### Selecting a crystal by electron affinity from films with (010) faces

This search looks for a crystal with an electron affinity of 5.8 eV, within 0.1 eV, among 8 films with (010) faces. Each candidate in turn gets a rev-vdW-DF2 calculation in VASP. Before these calculations, we relax all crystal structures with r2SCAN. For each candidate, earlier calculations supply the band gap, shown in the table that follows.

| candidate | crystal structure | film | band gap (eV) |
|---|---|---|---|
| Pb3TeSe2(010) | C2/c | 19.8 Å | 0.349 |
| GeSnO4(010) | Cmmm | 10.0 Å | 1.022 |
| SnSiO4(010) | Cmmm | 9.7 Å | 1.401 |
| ZrHfO4(010) | Pc | 5.2 Å | 3.909 |
| Ge6TeSe5(010) | Cm | 5.9 Å | 0.982 |
| SrSnS2(010) | P2_1/c | 17.5 Å | 1.594 |
| SiGe(010) | Cm | 7.9 Å, H-capped | 1.164 |
| Ta2O5(010) | Pmmn | 6.5 Å | 1.958 |

Earlier results for films with (010) faces show that those with a larger band gap mostly have a smaller electron affinity. This guides the choice of the next candidate. For the first candidate, GeSnO4(010), the calculation yields an electron affinity of 6.3 eV. To bring the result down toward the target, we choose a larger band gap: SnSiO4(010) with 1.401 eV, giving 5.8 eV. This crystal is the one the search looks for, so the search ends here.